# Strain normal to the plane of LuAl6Cu6 (Immm) as a function of biaxial strain in the (001) plane

Which biaxial strain in the (001) plane gives LuAl6Cu6 (Immm) a strain normal to the plane of 0.97 % within 0.09 %? Calculations with PBE in GPAW 26.7.0 answer this. Calculations are available only at -1.6, -0.8, +0.8 and +1.6 %.

We start at +1.6 % and obtain -0.83 %. The search moves to -0.8 %, because the value is too low and a crystal that is stretched in a plane usually gets thinner across it. The result there is 0.47 %.

The last two runs, joined by a straight line, point to about -1.72 %. At -1.6 %, the nearest setting available, the result is 0.98 %. That matches the target of 0.97 % within the tolerance, and the search stops here.